Worked example: which thickness of a film with (101) faces yields the wanted electron affinity for SrAlGaSe4 (P4/nbm)

The task is to find the thickness of a film with (101) faces that brings the electron affinity of SrAlGaSe4 (P4/nbm) to 3.40 eV, within 0.01 eV. Each run is a calculation with HSE06 in the unnamed code. Only the settings 4.8, 7.2, 9.6 and 12 Å are available for the calculations.

The first run is at 7.2 Å. It gives 3.37 eV.

The value falls short of the target. We do not yet know the direction of change, so a second run is made at 9.6 Å. The result is 3.40 eV. This is within the tolerance. The search ends here.